The aim is to find which of 11 crystals of three elements has a mean nearest-neighbour distance of 2.231 Å, to within 0.040 Å. The mean nearest-neighbour distance is calculated for one candidate at a time with r2SCAN in the unnamed code. The mean atomic mass is already known for every candidate and is listed below.

```
candidate,mean atomic mass (u)
TaAl2W5 (P-4m2),144.26
GaInSb2 (C2/m),107.02
Al2CuRh (C2/m),55.10
Al5Ga3N8 (Pm),28.51
CsTlCl3 (Fm-3m),88.73
YInO3 (R32),50.34
TiGaNi (P-62m),58.76
TiNbCo6 (P-6m2),61.80
In3Bi2P (P3m1),132.23
YAlN2 (P3m1),35.98
Ti4NbN5 (R-3m),35.44
```

Previous results show a tendency, within crystals of three elements, for a higher mean atomic mass to go with a larger mean nearest-neighbour distance. This informs the order in which candidates are examined. The search starts with CsTlCl3, which gives 2.914 Å. With the value above the target, a candidate with a lower mean atomic mass is needed, and Al5Ga3N8 (28.51 u) gives 1.898 Å. A straight line through the two most recent results gives an estimated mean atomic mass of 48.25 u for the target. YInO3, whose mean atomic mass of 50.34 u is the nearest available, gives 2.182 Å. Drawing a straight line through the two latest results gives a mean atomic mass of about 54.11 u. Al2CuRh, with 55.10 u, is the nearest of those remaining and gives 2.564 Å. No crystal meeting the requirement was identified. The results gathered so far, together with the selection rule, indicate a mean atomic mass in the range 50.34 u to 55.10 u. There is no untried candidate in that range. Of the crystals examined, YInO3 came nearest, at 2.182 Å.